Can one of 13 crystals that contain zinc reach a Young's modulus of 35.1 GPa? A match within 3.0 GPa counts. We test candidates one after another with PET-OMAD-S, run in UPET.

Earlier calculations give the mean nearest-neighbour distance of each candidate. The table lists them.

```json
[
  {"candidate": "Mg5ZnSeS5", "structure": "P2", "mean nearest-neighbour distance (Å)": 2.41},
  {"candidate": "Mg5ZnTe6", "structure": "P31m", "mean nearest-neighbour distance (Å)": 2.72},
  {"candidate": "RbZn4As3", "structure": "P4/mmm", "mean nearest-neighbour distance (Å)": 2.64},
  {"candidate": "ZnHgSnSe3S", "structure": "P1", "mean nearest-neighbour distance (Å)": 2.43},
  {"candidate": "Zn4Se3O", "structure": "P-43m", "mean nearest-neighbour distance (Å)": 2.19},
  {"candidate": "MgZnCd2S4", "structure": "P3m1", "mean nearest-neighbour distance (Å)": 2.42},
  {"candidate": "Zn2CdHg7Te10", "structure": "P1", "mean nearest-neighbour distance (Å)": 2.74},
  {"candidate": "Zn3Cd3TeS5", "structure": "P3m1", "mean nearest-neighbour distance (Å)": 2.40},
  {"candidate": "HfZnCu2S4", "structure": "I-4", "mean nearest-neighbour distance (Å)": 2.30},
  {"candidate": "Zn3Ga3Pt4", "structure": "P2/m", "mean nearest-neighbour distance (Å)": 2.51},
  {"candidate": "ZnHg2SeS2", "structure": "I-4m2", "mean nearest-neighbour distance (Å)": 2.46},
  {"candidate": "MgZnO2", "structure": "P4/mmm", "mean nearest-neighbour distance (Å)": 2.12},
  {"candidate": "Mg2Zn3SeS4", "structure": "R3m", "mean nearest-neighbour distance (Å)": 2.35}
]
```

Earlier results for crystals that contain zinc show a pattern. Those with a larger mean nearest-neighbour distance mostly have a lower Young's modulus. This guides the choice of the next candidate.

First up is HfZnCu2S4, with a Young's modulus of 54.4 GPa. To bring the value down, we need a larger mean nearest-neighbour distance. Zn3Cd3TeS5 has 2.40 Å and gives 52.6 GPa. Too high. ZnHg2SeS2 has a larger mean nearest-neighbour distance, namely 2.46 Å, so it comes next. It gives 47.2 GPa. Draw a straight line through the last two points. It reaches the target at a mean nearest-neighbour distance of roughly 2.59 Å. RbZn4As3, at 2.64 Å, is the closest match left. It gives 45.7 GPa. The result is above the target. We turn to a crystal with a larger mean nearest-neighbour distance: Mg5ZnTe6, at 2.72 Å. Its result is 33.4 GPa. That matches the target of 35.1 GPa. The search ends here, after five runs.